### Locating a crystal with a given mean nearest-neighbour distance among crystals that contain antimony

Using PBE+D3(BJ) in VASP, we calculate the mean nearest-neighbour distance of 12 crystals that contain antimony one at a time until one comes to 2.6465 Å, within 0.0500 Å.

The candidates and their known mean atomic masses are as follows.

<table>
<tr><th>candidate</th><th>mean atomic mass (u)</th></tr>
<tr><td>SbP (Aem2)</td><td>76.4</td></tr>
<tr><td>ScIn2SbP2 (P-6m2)</td><td>76.4</td></tr>
<tr><td>FeSbS4 (P-6m2)</td><td>51.0</td></tr>
<tr><td>BiSbAs2I2 (P-6m2)</td><td>122.4</td></tr>
<tr><td>CuSbPI (P3m1)</td><td>85.8</td></tr>
<tr><td>B6SbN5 (Amm2)</td><td>21.4</td></tr>
<tr><td>PdSbI (Pca2_1)</td><td>118.4</td></tr>
<tr><td>Bi2Sb2TeS5 (Cm)</td><td>94.9</td></tr>
<tr><td>SbAs2PI2 (P-6m2)</td><td>92.7</td></tr>
<tr><td>In2Sb2Te5Se (Cm)</td><td>119.0</td></tr>
<tr><td>Si3Sb2O9 (P6_3/m)</td><td>33.7</td></tr>
<tr><td>BiSbTe2Se (P2/m)</td><td>133.0</td></tr>
</table>

The choice is guided by what earlier results show for crystals that contain antimony, namely that a higher mean atomic mass mostly comes with a larger mean nearest-neighbour distance. We start with FeSbS4, whose mean nearest-neighbour distance comes out as 2.4730 Å. Too low. The next candidate, SbP, has a higher mean atomic mass (76.4 u) and gives 2.4655 Å. Here the rule of thumb fails, since SbP moves the result away from the target. We bear in mind that the mean atomic mass is not all that counts and continue. To bring the value up, we pick SbAs2PI2, whose mean atomic mass of 92.7 u is higher. This yields 2.9053 Å. A linear estimate based on the last two results suggests a mean atomic mass of about 83.1 u. We therefore calculate CuSbPI, whose mean atomic mass of 85.8 u is the nearest remaining, and find 2.6517 Å. Since the result lies within the tolerance, this is the crystal sought and no further candidates need checking.